The aim is to find the pressure that brings the density of Hf2Ge (I4/mcm) to 12.2 g/cm³ within 0.1 g/cm³. We calculate this with SevenNet-0 in SevenNet. We compute this quantity only at 0, 3, 6 and 9 GPa.

We start at 3 GPa and obtain 12.5 g/cm³. With the current value too high, we turn to 0 GPa, because pressure raises the density. This run yields 12.2 g/cm³. The value at 0 GPa, 12.2 g/cm³, satisfies the target, so we stop after two runs.